For LaBiO4 (C2/c), the minimum direct gap is to be brought to 0.992 eV, within 0.020 eV, by choice of thickness of a film with (001) faces. Each run is a calculation with BLYP in Quantum ESPRESSO. Before these calculations, the structures were relaxed with HSE06. Admissible settings: 4.1, 6.2, 8.3 and 10.3 Å. No intermediate values can be computed.

Starting at 4.1 Å gives 1.324 eV. The first run, made at the end of the available range, gave too high a value. This leaves the settings on one side only. Of these, 8.3 Å is next, and it yields 1.060 eV. The last step went the right way but not far enough, so the next run is at 10.3 Å, further on. It gives 0.987 eV. The deviation from the target 0.992 eV is within the tolerance. The search ends here.